There are 10 crystals that contain aluminium to choose from. We want one whose formation energy is -0.320 eV/atom, to within 0.060 eV/atom. The formation energy is calculated for each candidate in turn, with ABINIT at the PBE level.

Each candidate comes with a known mean atomic mass, shown here.

```
candidate     structure  mean atomic mass (u)
YAlOs3Si       P6_3/mmc                 119.1
NaAlGaAgO4        P-3m1                  36.4
Al3GaB2As4P2         Cm                  44.5
AlGaIn2Sb4          R3m                 101.7
ZrAl2            P6/mmm                  48.4
AlB2P3             P3m1                  23.6
Ta2AlB6            R-3m                  50.4
AlGa2N3              Cm                  34.7
AlGaIn2AsP3          Pm                  61.8
LiAlO2         P4_12_12                  16.5
```

In earlier results for crystals that contain aluminium, candidates whose mean atomic mass is higher mostly have a formation energy that is higher. We rely on this when choosing.

1. First up is LiAlO2, with a formation energy of -2.713 eV/atom.
2. Since the value is too low, we look for a higher mean atomic mass. YAlOs3Si has 119.1 u. It gives -0.319 eV/atom.

This is the crystal the search was after. It took two runs to find it.